**The biaxial strain in the (100) plane at which Mo4Se3S5 (Cm) reaches a target minimum direct gap**

This section searches for the biaxial strain in the (100) plane that brings the minimum direct gap of Mo4Se3S5 (Cm) to 1.444 eV, within 0.009 eV. All runs use r2SCAN+D3(BJ) in VASP. For this question, the available settings are -3.6, -2.4, -1.2 and 0 %, and we cannot compute any values in between.

The first run, at 0 %, gives 1.467 eV. I start at one end of the range, and the result is too high. This leaves settings on one side only. With -2.4 %, the value becomes 1.369 eV. With the target enclosed by the runs at -2.4 % and 0 %, we move to -1.2 % between them and find 1.444 eV. The search stops here, with three runs in total, because this value matches 1.444 eV closely enough.